### Mean nearest-neighbour distance of MgZrAl2O6 (R32) as a function of pressure

The aim is to find the pressure at which the mean nearest-neighbour distance of MgZrAl2O6 (R32) reaches 1.9239 Å, within 0.0009 Å. This is determined with PBE calculations in VASP. Runs are available at 0, 1.5, 3, 4.5 and 6 GPa and at no intermediate or further settings.

A first run at 3 GPa results in 1.9147 Å.

The result so far is too low. Since pressure usually brings the atoms closer together, the next run used 0 GPa, which gave 1.9239 Å.

Since this is close enough to 1.9239 Å, the search is complete.